Among 8 crystals that contain calcium, the search looks for a formation energy of -3.31 eV/atom, within 0.06 eV/atom. Each candidate is calculated in turn with HSE06 in the unnamed plane-wave code. The table lists the volume per atom of every candidate, taken from earlier calculations.

<table>
<tr><th>candidate</th><th>structure</th><th>volume per atom (Å³)</th></tr>
<tr><td>Ba2CaTi4PbO12</td><td>Fmm2</td><td>12.5</td></tr>
<tr><td>Ca2C</td><td>antifluorite</td><td>20.5</td></tr>
<tr><td>Ca2Ti2S3O3</td><td>Fmm2</td><td>16.0</td></tr>
<tr><td>CaTiO3</td><td>I4/mcm</td><td>11.1</td></tr>
<tr><td>CaTiS3</td><td>I4/mcm</td><td>20.0</td></tr>
<tr><td>CaZrAl2O6</td><td>R32</td><td>9.8</td></tr>
<tr><td>Ca2Ti2S5O</td><td>Fmm2</td><td>18.5</td></tr>
<tr><td>Ca2Ti2SO5</td><td>Fmm2</td><td>14.0</td></tr>
</table>

Earlier results show a pattern for crystals that contain calcium. Those with a larger volume per atom mostly also have a higher formation energy, which guides the next pick.

Calculated first, Ca2C has a formation energy of 0.36 eV/atom.

Too high, so next is CaTiO3, with its smaller volume per atom (11.1 Å³). It comes out at -3.27 eV/atom.

The match to -3.31 eV/atom identifies this crystal as the one sought. Two runs were made in all.